Let me now determine at which biaxial strain in the (001) plane the mean nearest-neighbour distance of TiTaVSi6 (P2) equals 2.4569 Å to within 0.0030 Å. I calculate it with MACE-MPA-0, running MACE. My calculations are limited to the following settings: -3, -2, -1 and 0 %.

At -1 % I obtain 2.4975 Å. I have a value that is too high. Because stretching a crystal usually moves its atoms apart, the next setting to try is -2 %, and it yields 2.4769 Å.

The linear estimate from the last two runs is about -3.0 %. The nearest setting I can use is -3 %, and there I obtain 2.4569 Å. This is close enough to the target of 2.4569 Å, and the search ends after three runs.